For LiZnB2 (P-6m2), we look for the pressure that brings the lattice parameter c to 3.202 Å, allowing a tolerance of 0.002 Å. Each run is a PBE calculation in VASP. Only the following settings can be computed: 0, 2, 4 and 6 GPa.

A first run at 4 GPa gives a value of 3.191 Å. The result is too low. Physics helps with the next choice here: pressure usually shortens the lattice parameters. Following this, we move to 2 GPa, which gives 3.203 Å. Since this falls within the tolerance, the search ends after two runs.